At which biaxial strain in the (001) plane does the Fermi velocity of Al2Mo (P4/mmm) come to 4.64 ×10⁵ m/s, within 0.02 ×10⁵ m/s? This is answered by r2SCAN calculations carried out in the unnamed code. Only -1.5, -0.75, 0, +0.75 and +1.5 % are supported as settings for new runs.

Starting at +0.75 %, the result is 4.36 ×10⁵ m/s. Too low. A second run at +1.5 % is needed to establish the direction and gives 4.30 ×10⁵ m/s. Since the result moved away from the target, 0 % on the other side is taken next, with the result 4.43 ×10⁵ m/s. Not far enough yet. The next run is made further on, at -0.75 %, and gives 4.52 ×10⁵ m/s. Linear estimation from the last two runs gives about -1.75 %. The run is made at -1.5 %, the closest available, with the result 4.63 ×10⁵ m/s. The target of 4.64 ×10⁵ m/s is thus met within the tolerance, and the search is concluded after five runs.